Among 14 crystals of space group P-31m, which one has a density of 3.35 g/cm³, to within 0.20 g/cm³? Candidates are calculated one after the other with PBE in the unnamed plane-wave code.

Each candidate is listed below together with its mean atomic mass, which is already known.

| candidate | mean atomic mass (u) |
|---|---|
| ScSi10 | 29.62 |
| Ta4NiO11 | 59.91 |
| NaP3 | 28.98 |
| Pd2PtS6 | 66.70 |
| MgSn3S6 | 57.28 |
| TiNbTe3 | 104.71 |
| Hf2SnSe6 | 105.50 |
| Cd6Te | 114.58 |
| Hf2SnTe6 | 137.92 |
| HfMoTe6 | 130.00 |
| NbMo2Te6 | 116.71 |
| Si5As3 | 45.65 |
| Mg5NiS6 | 31.05 |
| Pd2PtSe6 | 97.97 |

Earlier results for crystals of space group P-31m show that those with a higher mean atomic mass mostly have a higher density. This relation is used to guide the choice of candidates.

Hf2SnSe6 is taken as the first candidate. The calculated density is 5.78 g/cm³.

Being above the target, this result points to a crystal with a lower mean atomic mass. Ta4NiO11, whose mean atomic mass is 59.91 u, gives 7.17 g/cm³.

The result for Ta4NiO11 moved away from the target, contrary to the rule of thumb, which shows that the mean atomic mass is not the only factor. The search continues. Since the result exceeds the target, the next candidate should have a lower mean atomic mass. NaP3, at 28.98 u, is selected and yields 2.14 g/cm³.

From the last two results, a linear estimate indicates a mean atomic mass of approximately 36.42 u. The next candidate is therefore Mg5NiS6 (31.05 u), with the result 2.97 g/cm³.

Since the result falls short of the target, the next candidate should have a higher mean atomic mass. Si5As3, at 45.65 u, is selected and yields 3.40 g/cm³.

With this result the search is complete after five runs. The crystal matches 3.35 g/cm³ within the tolerance.